**Setting the in-plane stress of NiPtSi2 (Pmc2_1) by biaxial strain in the (100) plane**

We need the biaxial strain in the (100) plane that brings the in-plane stress of NiPtSi2 (Pmc2_1) to 3.205 GPa, within 0.700 GPa. Runs are made with PBE in VASP. The calculations cover -3, -1.5, +1.5 and +3 %. No other settings are available.

First run, at −1.5 %: −3.542 GPa.

The value so far is too low. Since more stretching needs more tensile stress, the next setting is +1.5 %. It gives 3.369 GPa.

This is within the tolerance. The search ends after two runs.

Between the runs, the interpolated setting for 3.205 GPa is about +1.43 %.